The task is to find the pressure at which Co (fcc) has a Fermi velocity of 5.317 ×10⁵ m/s, within 0.010 ×10⁵ m/s. The runs use r2SCAN in VASP 6.6.1. Runs can be made only at 0, 5, 10 and 20 GPa. Settings in between cannot be run.

Start at 0 GPa. Result: 5.390 ×10⁵ m/s. A value that is too high at an end setting leaves one direction open. The search takes that direction. 10 GPa gives 5.295 ×10⁵ m/s. The target falls between the runs at 0 GPa and 10 GPa. Next: 5 GPa, with 5.357 ×10⁵ m/s. No setting meets the tolerance. 5 GPa and 10 GPa are neighbouring settings. The target 5.317 ×10⁵ m/s lies between their results, but neither result is close enough. The closer one is 10 GPa, with 5.295 ×10⁵ m/s. A straight line between the two results reaches the target at about 8.2 GPa.

Below is every run from the text above, in the order of calculation.

| pressure (GPa) | mean Fermi velocity (×10⁵ m/s) |
|---|---|
| 0 | 5.390 |
| 10 | 5.295 |
| 5 | 5.357 |